**Finding the pressure that gives MgBe2N2 (P-3m1) a target minimum direct gap**

For MgBe2N2 (P-3m1), the pressure is sought at which the minimum direct gap comes to 5.99 eV (within 0.01 eV). Calculations with r2SCAN in Quantum ESPRESSO 7.5 were used for this. Prior to these calculations, the geometries were relaxed using another method, PBEsol. It should be kept in mind that calculations are possible at 0, 1.5, 3 and 4.5 GPa and at no other settings.

At 0 GPa, a value of 5.73 eV is obtained.

A result that is too low at the edge of the range leaves only one direction open. Accordingly, 3 GPa was chosen next, giving 5.91 eV.

The linear estimate based on the last two points is about 4.3 GPa. Since 4.5 GPa is the nearest setting that can be used, it was run next and yields 5.99 eV.

The result is close enough to the target of 5.99 eV, and three runs were needed in total.